Which shear strain between [11-20] and [1-100] gives Li8SiO6 (P6_3cm) a band gap of 4.49 eV, within 0.01 eV? Runs with PBEsol in VASP 6.6.1 are carried out until this is settled. Calculations can be carried out only at the following settings: 0, +1.5, +3 and +4.5 %.

We begin at 0 % and obtain 4.57 eV. An initial value above the target, obtained at the limit of the range, left settings on only one side to try. Next was +1.5 %: 4.55 eV.

Since the previous step did not go far enough, the search continues at +3 %, with the result 4.52 eV. A linear estimate from the last two runs places the target near +4.5 %. We therefore run at +4.5 %, the closest setting available, and obtain 4.49 eV. This agrees with the target of 4.49 eV within the tolerance, which concludes the search after four runs.